# The formation energy of crystals that contain bismuth and a search for a target value

Using SevenNet-0+D3(BJ) in SevenNet, I calculate the formation energy of one candidate at a time until one of 16 crystals that contain bismuth reaches -1.6238 eV/atom, within 0.0900 eV/atom.

I do not need to calculate the mean atomic mass. It is known for all candidates and listed here.

| candidate | mean atomic mass (u) |
|---|---|
| LiBiO2 (I4_1/amd) | 62.0 |
| LaAl2BiO6 (I-42m) | 49.8 |
| Bi5SbTe5Se4 (P3m1) | 141.4 |
| Bi2Sb2Te5Se (C2/m) | 137.8 |
| Ba2NbBiO6 (Amm2) | 67.3 |
| CsLiBi2O6 (R32) | 65.4 |
| YCu3Bi2O6 (C2/m) | 66.1 |
| In2BiSb (P-4m2) | 140.1 |
| Al3BiO6 (R3) | 38.6 |
| SrBi2O6 (P-31m) | 66.8 |
| Bi4BrCl3O4 (Amm2) | 90.5 |
| SrBiAsO6 (P312) | 51.9 |
| ScGa2BiO6 (R3) | 48.9 |
| AlBiO3 (I4/mcm) | 56.8 |
| NaLiBi2O6 (R32) | 54.4 |
| Bi2Te3 (R-3m) | 160.2 |

For crystals that contain bismuth, earlier results suggest that the formation energy is mostly higher where the mean atomic mass is higher. I let this guide the search. The first candidate is YCu3Bi2O6. Its formation energy comes out as -1.3856 eV/atom. That is too high, so I turn to a crystal with a lower mean atomic mass: NaLiBi2O6, whose mean atomic mass is 54.4 u. It gives -1.2406 eV/atom. For NaLiBi2O6 the result went against the rule of thumb and away from the target. This tells me that more than the mean atomic mass matters, and I go on with the search. Since the value is too high, I choose a crystal with a lower mean atomic mass, namely Al3BiO6 at 38.6 u. Its result is -2.5702 eV/atom. A straight line through the last two results puts the target at a mean atomic mass of about 49.8 u. Of the crystals left, LaAl2BiO6 comes nearest, with 49.8 u, and it gives -2.8299 eV/atom. The rule of thumb fails for LaAl2BiO6: its result lies further from the target. So the mean atomic mass is only part of the picture, and I keep searching. Since the value is too low, I choose a crystal with a higher mean atomic mass, namely SrBiAsO6 at 51.9 u. Its result is -1.6430 eV/atom. This candidate is the one I wanted, found after five runs.